The goal is a band gap of 2.12 eV, within 0.10 eV, and the candidates are 16 crystals that contain germanium. Calculations with PBEsol+D3 in GPAW are done for one candidate at a time. All calculations used structures that had been relaxed beforehand with PBEsol.

The following table gives the mean atomic mass of every candidate. These values are known beforehand.

| candidate | structure | mean atomic mass (u) |
|---|---|---|
| MgGeN2 | R-3m | 31 |
| GeSnO4 | I-4m2 | 43 |
| SiGeO4 | Cmmm | 27 |
| GeO2 | I4_1/amd | 35 |
| Si2GeSnO8 | Cmm2 | 31 |
| Ge2Sn3C | I-4m2 | 86 |
| Si2GeSnO8 | Immm | 31 |
| GeO2 | P3_121 | 35 |
| Mg2GeO4 | P-3m1 | 26 |
| Si3GeSnC3 | P3m1 | 39 |
| ZnGeN2 | Pna2_1 | 42 |
| GeO2 | P3_221 | 35 |
| SiGeO4 | P-42_1m | 27 |
| GeSn2C | Pmn2_1 | 81 |
| SiGe5N8 | R-3m | 36 |
| Ge2Pb3C | I-4m2 | 130 |

Since earlier results for crystals that contain germanium mostly pair a higher mean atomic mass with a smaller band gap, the mean atomic mass of each candidate serves as a guide to its band gap. The search begins with SiGeO4 (Cmmm). Its band gap is 3.03 eV. That is too high. A candidate with a higher mean atomic mass is needed, so GeSnO4 (43 u) comes next and gives 1.04 eV. The result is below the target. We therefore move to a crystal with a lower mean atomic mass, namely MgGeN2 (31 u), which gives 2.38 eV. Since the value is too high, the next choice is SiGe5N8, with a higher mean atomic mass of 36 u. The result is 2.13 eV. This meets the target: SiGe5N8 gives 2.13 eV. In total, four runs were needed.